The task is to find which of 12 crystals that contain boron has an electronic permittivity of 7.899, within 0.300. The electronic permittivity is calculated for one candidate at a time with PBEsol in VASP 6.6.1. From previous calculations, the following values of the band gap are known for the candidates.

```json
[
  {"candidate": "InBN2 (I-42d)", "band gap (eV)": 1.874},
  {"candidate": "ScBN2 (P3m1)", "band gap (eV)": 1.905},
  {"candidate": "VBO4 (I-4)", "band gap (eV)": 2.903},
  {"candidate": "CuBS2 (I-42d)", "band gap (eV)": 1.634},
  {"candidate": "B3AsP2 (P3m1)", "band gap (eV)": 0.950},
  {"candidate": "CaSnB2O6 (R-3)", "band gap (eV)": 3.916},
  {"candidate": "KZn2BO3F2 (R32)", "band gap (eV)": 3.393},
  {"candidate": "ScBN2 (R3m)", "band gap (eV)": 2.458},
  {"candidate": "Ga3B3As2N4 (Cm)", "band gap (eV)": 1.552},
  {"candidate": "MgZrB2O6 (R-3)", "band gap (eV)": 4.288},
  {"candidate": "Al2GaBN4 (Pm)", "band gap (eV)": 3.670},
  {"candidate": "LiMgBO3 (C2/c)", "band gap (eV)": 4.614}
]
```

Earlier results for crystals that contain boron show that those with a larger band gap mostly have a lower electronic permittivity. This trend guides the choice of candidates here. The first calculation, for Al2GaBN4, yielded 5.055. Too low. Following the rule of thumb, ScBN2 (R3m) was chosen next for its smaller band gap of 2.458 eV, and it gave 7.865. The result matches the target of 7.899, so this is the crystal that was looked for. The search took two runs.